Searching crystals of three elements for a target band gap

One at a time, 13 crystals of three elements are calculated with PBE0 in VASP until one reaches a band gap of 3.664 eV, within 0.200 eV. The crystal structures were relaxed beforehand with PBEsol. Each candidate's mean atomic mass is known in advance and listed below.

| candidate | structure | mean atomic mass (u) |
|---|---|---|
| WMoO6 | P4cc | 47 |
| Ga5InN6 | P4/mmm | 46 |
| CdTiO3 | R3c | 42 |
| PbTiO3 | Amm2 | 61 |
| MgHg4S5 | I-4m2 | 99 |
| NbBiO4 | Cmmm | 61 |
| Cs2MnF6 | Fm-3m | 48 |
| MgTiO3 | R-3 | 24 |
| GaIn2Sb3 | I-4m2 | 111 |
| Y2SeO2 | P-3m1 | 58 |
| Si5Ge6Sn | P3m1 | 58 |
| Pb2TeSe | C2/m | 155 |
| NaCuO | I4/mmm | 34 |

For crystals of three elements, earlier results show mean atomic mass and band gap mostly moving in opposite directions. A higher mean atomic mass therefore points to a smaller band gap.

The first candidate is Cs2MnF6, with a band gap of 6.162 eV. This is too high, so the next candidate has a higher mean atomic mass: MgHg4S5, at 99 u. It gives 1.578 eV. The value falls short of the target, which points to a lower mean atomic mass. Y2SeO2, with 58 u, gives 3.915 eV. The value exceeds the target, which points to a higher mean atomic mass. PbTiO3, with 61 u, gives 3.753 eV. That matches the target of 3.664 eV, so this is the crystal sought. The search ends after four runs.